# A search among crystals of space group I-42d for a given minimum direct gap

The task is to identify which of 12 crystals of space group I-42d has a minimum direct gap within 0.070 eV of 3.450 eV, calculating the minimum direct gap with LDA in Quantum ESPRESSO for one candidate at a time. Crystal structures were taken from earlier r2SCAN relaxations. The following table gives the known mean atomic mass of every candidate.

| candidate | mean atomic mass (u) |
|---|---|
| Si2GeC | 35.20 |
| MgHgTe2 | 120.02 |
| NaInS2 | 50.48 |
| InAgS2 | 71.70 |
| BeSiN2 | 16.28 |
| Zn2SeS | 60.45 |
| Mg2TeS | 52.07 |
| CuBSe2 | 58.07 |
| MgHgS2 | 72.25 |
| MgHgSe2 | 95.71 |
| CdSiP2 | 50.61 |
| LiInS2 | 46.47 |

For crystals of space group I-42d, earlier results indicate that the minimum direct gap is mostly smaller where the mean atomic mass is higher. The choice of candidates follows this trend.

Candidate 1, MgHgTe2, yields 0.600 eV. Since the value is below the target, the next candidate has a lower mean atomic mass: Si2GeC at 35.20 u, giving 0.477 eV. The result for Si2GeC moved away from the target, against the rule of thumb, so the mean atomic mass is not all that counts. The search continues. Since the value is below the target, the next candidate has a lower mean atomic mass: BeSiN2 at 16.28 u, giving 3.484 eV. With this result the crystal in question is found, after three runs.